### Finding the right work function among films that contain copper

To find which of 10 films that contain copper reached a work function of 5.4 eV, within 0.1 eV, candidates were calculated singly with PBEsol in VASP 6.6.1. For each candidate, the mean nearest-neighbour distance was known from previous calculations. These values are collected in the following table.

<table>
<tr><th>candidate</th><th>crystal structure</th><th>film</th><th>mean nearest-neighbour distance (Å)</th></tr>
<tr><td>AlCu(11-20)</td><td>R-3m</td><td>6.9 Å</td><td>2.53</td></tr>
<tr><td>Zr2CuPt(110)</td><td>P4/mmm</td><td>4.7 Å</td><td>2.67</td></tr>
<tr><td>GaCu6Sn(0001)</td><td>–</td><td>8 Å, Ga at the surface</td><td>2.57</td></tr>
<tr><td>Mg3Cu2O5(001)</td><td>–</td><td>10 Å, Cu at the surface</td><td>2.10</td></tr>
<tr><td>HfCu(110)</td><td>CsCl type</td><td>4.5 Å</td><td>2.60</td></tr>
<tr><td>Co2Ni2Cu(001)</td><td>Immm</td><td>6.2 Å</td><td>2.37</td></tr>
<tr><td>Al3CoCu(11-20)</td><td>P3m1</td><td>8.1 Å</td><td>2.40</td></tr>
<tr><td>TaCu(10-10)</td><td>R-3m</td><td>5.6 Å</td><td>2.64</td></tr>
<tr><td>Zr4CuAg(100)</td><td>C2/m</td><td>11.4 Å</td><td>2.83</td></tr>
<tr><td>CuIr2(101)</td><td>I4/mcm</td><td>7.1 Å</td><td>2.49</td></tr>
</table>

Previous calculations on films that contain copper had shown a tendency for the work function to be smaller when the mean nearest-neighbour distance was larger. That tendency guided which candidate came next.

1. The first candidate was GaCu6Sn(0001), with a work function of 4.8 eV.
2. The result fell short, so a crystal with a smaller mean nearest-neighbour distance came next. Co2Ni2Cu(001), at 2.37 Å, gave 4.6 eV.
3. Contrary to the rule of thumb, Co2Ni2Cu(001) took the value further from the target. The mean nearest-neighbour distance alone did not decide the outcome, and the search continued. Since the value was below the target, Mg3Cu2O5(001) was tried next, with a smaller mean nearest-neighbour distance of 2.10 Å. The result was 5.4 eV.

The match was close enough to 5.4 eV, and the search among the crystals ended with this one.